Search among crystals of space group P4/nmm for a set c-axis thermal expansion coefficient at 300 K

Question: which of 11 crystals of space group P4/nmm has a c-axis thermal expansion coefficient at 300 K of 17.63 ×10⁻⁶/K, within 0.80 ×10⁻⁶/K? The c-axis thermal expansion coefficient at 300 K is calculated for one candidate at a time, with PBEsol in VASP 6.6.1.

Known shear modulus values for the candidates, from earlier calculations:

```
candidate  shear modulus (GPa)
NaLiS                       25
HfSiO                      118
KLiS                        19
KMgSb                       15
KLiTe                       13
KCdAs                       17
BaClF                       21
KLiSe                       16
HfSnSe                      56
CsLiSe                      13
ZrSiS                       96
```

For crystals of space group P4/nmm, earlier results link a higher shear modulus with a smaller c-axis thermal expansion coefficient at 300 K in most cases. Candidates are picked with this in mind.

Run 1 is ZrSiS. Result: 8.93 ×10⁻⁶/K. To bring the value up, HfSnSe is chosen (shear modulus 56 GPa, lower). Result: 7.10 ×10⁻⁶/K. The rule of thumb fails for HfSnSe: its result lies further off. The shear modulus is only a rough guide. To bring the value up, KLiTe is chosen (shear modulus 13 GPa, lower). Result: 27.28 ×10⁻⁶/K. The last two results, joined by a straight line, point to a shear modulus of about 34 GPa. Taking NaLiS, at 25 GPa, gives 17.37 ×10⁻⁶/K. That matches. Search done after four runs.